The question addressed here is which biaxial strain in the (001) plane yields a mean nearest-neighbour distance of 1.7247 Å for TiGeO4 (F-43m), within 0.0006 Å. It is answered by rigid-ion Morse calculations in LAMMPS. The set of settings for which runs are possible is limited to -4.5, -3, -1.5 and 0 %.

The first calculation, at 0 %, gives 1.7289 Å. The last value was found to be too high. This points to the side of -1.5 %, because stretching a crystal usually moves its atoms apart, and a value of 1.7250 Å was obtained with that setting. The target of 1.7247 Å is met at -1.5 %, where 1.7250 Å is obtained.